**A target volume per atom among crystals of two elements**

Which of 10 crystals of two elements has a volume per atom of 16.80 Å³, within 0.40 Å³? The volume per atom is calculated for one candidate at a time with r2SCAN+D3(BJ)-ATM in the unnamed code.

The mean atomic mass of each candidate is already known:

```
candidate,structure,mean atomic mass (u)
SnSe2,CdI2 type,92
LiIn3,Cu3Au type,88
LiAg3,Cu3Au type,83
CdO,P4_2/mnm,64
AlB2,P6/mmm,16
MoS2,R3m,53
TeO3,R-3c,44
TaO2,P6_3/mmc,71
SrO,rock salt,52
V8Au,I4/mmm,67
```

The choice follows a trend from earlier results for crystals of two elements: where the mean atomic mass is higher, the volume per atom is mostly larger as well.

SnSe2 is calculated first and gives 26.54 Å³.

Since the value exceeds the target, we pick SrO, with a lower mean atomic mass of 52 u. Its result is 17.02 Å³.

This crystal is the one that was looked for, so the search ends after two runs.